Using PBEsol in Quantum ESPRESSO, we will calculate the density of states near the Fermi level of 12 films that contain titanium one by one until we find one at 1.2 states/eV per atom, allowing a deviation of 0.1 states/eV per atom. Before we start, let's look at the mean nearest-neighbour distance of each candidate, as found in earlier calculations.

| candidate | crystal structure | film | mean nearest-neighbour distance (Å) |
|---|---|---|---|
| Ti2InN3(10-10) | P-3m1 | 8.0 Å | 1.93 |
| TiVSi3Ge(100) | C2 | 8.2 Å | 2.48 |
| ZrTiSi4(010) | P-1 | 15.1 Å | 2.48 |
| Ti2CN(11-20) | R-3m | 7.5 Å | 2.04 |
| Ti4CN(100) | I-4m2 | 4.2 Å | 2.06 |
| TiZn3(111) | Cu3Au type | 11.1 Å | 2.68 |
| TiAlNiRu(110) | P4mm | 8.6 Å | 2.49 |
| TiCuO2(11-20) | R-3m | 5.8 Å | 1.88 |
| Ti3Se2O4(110) | – | 8 Å, Se at the surface | 1.99 |
| TiGe2(001) | Fddd | 10.9 Å | 2.61 |
| TiAg(110) | P4/nmm | 4.1 Å | 2.72 |
| TiCd(100) | P4/nmm | 4.3 Å | 2.71 |

Earlier results for films that contain titanium show that those with a larger mean nearest-neighbour distance mostly have a higher density of states near the Fermi level. We can use this to guide the choice.

As a first try, Ti3Se2O4(110) gives 0.7 states/eV per atom. This is too low, so a crystal with a larger mean nearest-neighbour distance is taken next: TiVSi3Ge(100), with 2.48 Å. It gives 0.6 states/eV per atom. Contrary to expectation, TiVSi3Ge(100) moved the result away from the target. The mean nearest-neighbour distance alone does not decide the outcome, and the search goes on. Because the result is too low, we choose TiAg(110), whose mean nearest-neighbour distance of 2.72 Å is larger. Its result is 1.3 states/eV per atom. Here we have found the crystal we wanted, after three runs.